The goal is the biaxial strain in its plane at which GaInSeS (single layer) has a minimum direct gap of 1.95 eV, to within 0.01 eV. Runs use PBEsol in GPAW. Only the settings -1, -0.5, 0, +0.5 and +1 % are available for runs.

Starting at +0.5 %, the result is 1.86 eV.

Too low, but one run alone gives no direction. A second run at 0 % gives 1.95 eV. This is within the tolerance, so the search ends.